Goal: a volume per atom of 12.22 Å³ for KBe2BO3F2 (R32), within 0.02 Å³, by choosing the biaxial strain in the (0001) plane. Method: PBE, run in VASP. Only the settings -2.25, -1.5, -0.75 and 0 % are open to us.

At −0.75 %, the first run yields 12.34 Å³.

So far the value is too high. We know that stretching a crystal usually gives it more volume. The search therefore moves to −2.25 %. The result is 12.17 Å³.

The last two runs define a straight line. That line hits the target at roughly −1.81 %. The run at −1.5 %, the nearest setting, gives 12.25 Å³.

The target, 12.22 Å³, falls between the results for −2.25 % and −1.5 %. These two settings are neighbours. Neither run comes within the tolerance. −1.5 % is closest, with 12.25 Å³. Linear interpolation puts the target at about −1.78 %.

The table lists every run described above, in the order in which it was made.

| strain (%) | volume per atom (Å³) |
|---|---|
| −0.75 | 12.34 |
| −2.25 | 12.17 |
| −1.5 | 12.25 |